**Finding the strain along [1-100] under uniaxial stress that gives TiAlWC (P-6m2) a chosen uniaxial stress**

At which strain along [1-100] under uniaxial stress does the uniaxial stress of TiAlWC (P-6m2) come to 2.9 GPa, within 0.3 GPa? The following runs with r2SCAN in VASP settle this. Calculations are available only at the following settings: -1, -0.5, +0.5 and +1 %.

The first run, at +0.5 %, gives 1.4 GPa. So far the result is too low, and more stretching needs more tensile stress. The search therefore moves to +1 %, on the side that corrects this, and obtains 2.8 GPa. The result is within the tolerance, which ends the search.